The question here is at which share of Sb replaced by As the mean nearest-neighbour distance of AlGa2InSb4 (Cm) reaches 2.504 Å, within 0.010 Å. We answer it with SevenNet-l3i5 calculations in SevenNet 0.13.0. The available settings are limited to 0, 25, 50, 75 and 100 %.

The first run, at 75 %, gives 2.535 Å.

That is too high, and a single run doesn't tell us which way to go, so a second run is made at 25 %. It gives 2.620 Å.

The last two runs, joined by a straight line, put the target at roughly 93 %. At 100 %, the closest setting to that, the result is 2.508 Å.

The result is close enough to the target, so we are done after three runs.